# Selecting from crystals of space group R-3m by elastic constant C11

The target is an elastic constant C11 of 482.9 GPa, within 20.0 GPa, among 11 crystals of space group R-3m. Each candidate is calculated separately with PET-OMat-S in UPET.

The table lists the volume per atom of each candidate from earlier calculations.

| candidate | volume per atom (Å³) |
|---|---|
| YSc2Al2N5 | 10.91 |
| Na6TeC | 28.34 |
| TaCrN2 | 9.66 |
| Ta4VC5 | 10.81 |
| Au3Pd3Sn2 | 18.15 |
| SiC | 11.11 |
| Co2Ni2Pt | 12.10 |
| NiRu3Si8 | 14.79 |
| LiAl2CuPd4 | 13.84 |
| Sn6SbAs3 | 32.69 |
| Al2Ni2Ag | 13.85 |

For crystals of space group R-3m, earlier results link a larger volume per atom to lower values of elastic constant C11 in most cases, which guides the choice of candidate.

1. First comes Sn6SbAs3, which gives 44.6 GPa.
2. The value is too low, so NiRu3Si8 is tried next for its smaller volume per atom of 14.79 Å³. It gives 180.4 GPa.
3. That is too low, so a crystal with a smaller volume per atom comes next: TaCrN2, with 9.66 Å³. It gives 486.9 GPa.

The search therefore ends here with the crystal sought.